**Finding the biaxial strain in the (0001) plane that gives CoRh7Ru6 (P3m1) a chosen volume per atom**

At which biaxial strain in the (0001) plane does the volume per atom of CoRh7Ru6 (P3m1) reach 13.959 Å³, to within 0.040 Å³? We answer this with MACE-MPA-0 calculations in MACE 0.3.16. The set of possible settings is limited to -2, -1, 0, +1 and +2 %.

Our first run is at 0 %. It yields 13.776 Å³.
Our value is too low. It is known that stretching a crystal usually gives it more volume. Following that, we try +2 % and obtain 14.131 Å³.
From the last two runs, a linear estimate places the target at about +1.0 %. At +1 %, the nearest available setting, we obtain 13.955 Å³.
This result is close enough to 13.959 Å³, so we stop here.